Which of 13 crystals that contain phosphorus has a mean nearest-neighbour distance of 2.3840 Å, within 0.0300 Å? Candidates are calculated one at a time, using PBEsol in VASP 6.6.1.

The table below gives the known mean atomic mass of each candidate.

```
candidate,mean atomic mass (u)
TiTaMoP3 (P3m1),69.61
In3SbAsP (Cm),95.35
Al2Ga3Sb4P (Imm2),78.11
Ga5InAs2P4 (P1),61.43
Al2B2Sb3P (Fmm2),58.98
Cr6As5P (R32),59.80
BaAu2AsP (I4mm),127.43
Sc2AsPO8 (I-4m2),26.98
Al2GaPN4 (I-42m),26.34
Fe2P (antifluorite),47.55
Cu3BiP (P-6m2),86.12
Ti6P5C (P2/m),37.84
Ta2NbWP4 (P3m1),95.32
```

The choice is guided by earlier results for crystals that contain phosphorus. There, a higher mean atomic mass usually means a larger mean nearest-neighbour distance.

1. The opening candidate, TiTaMoP3, yields 2.4651 Å.
2. The result is too high. Next is Ga5InAs2P4, with a lower mean atomic mass (61.43 u). It gives 2.3829 Å.

This crystal fits the requirement. No further candidates are needed.